Which share of Rb replaced by K gives Rb3Bi (Fm-3m) a density of 3.8 g/cm³, within 0.1 g/cm³? Calculations with PBE+D3 in GPAW 26.7.0 will tell us. Our options for the calculation are 0, 33.3, 66.7 and 100 %. Any answer has to be one of these.

At 100 %, the first calculation comes out at 3.4 g/cm³.

Because the first run used an extreme setting and undershot, every remaining candidate lies on the same side. Next up is 33.3 %, and it comes out at 4.0 g/cm³.

If the change were linear, the target would be at about 56 %. Nearest to that is 66.7 %, and the run there gives 3.7 g/cm³.

So we are within the tolerance of the target and can stop here.